Dependence of the mean nearest-neighbour distance of ZrIr2MoSi2 (Pmc2_1) on pressure

For ZrIr2MoSi2 (Pmc2_1), the aim is a mean nearest-neighbour distance of 2.4932 Å within 0.0010 Å, reached by varying the pressure. The runs use PBE in SIESTA 5.4.2. Calculations are available only at the settings 0, 2, 4 and 8 GPa.

The opening run is made at 0 GPa and gives 2.4995 Å. It is known that pressure usually brings the atoms closer together. As the result so far is too high, the search moves to 2 GPa, where the value is 2.4927 Å. This is within the tolerance, and the search ends after two runs.